Our question concerns Sb2Te3 (R-3m): which pressure yields a mean nearest-neighbour distance of 2.95 Å within 0.01 Å? We proceed by running r2SCAN+D3(BJ) calculations in VASP. Since calculations could be done at 0, 2, 4, 6 and 8 GPa only, the question must be answered among these values.

Starting at 0 GPa, we find 3.03 Å. 2 GPa is the next choice: the value is too high, and pressure usually brings the atoms closer together. It yields 3.01 Å. Fitting a straight line to the last two runs puts the target at about 8.0 GPa. We take 8 GPa, as close as we can get, and find 2.95 Å. This lies within the tolerance, so 2.95 Å counts as reached after three runs in total.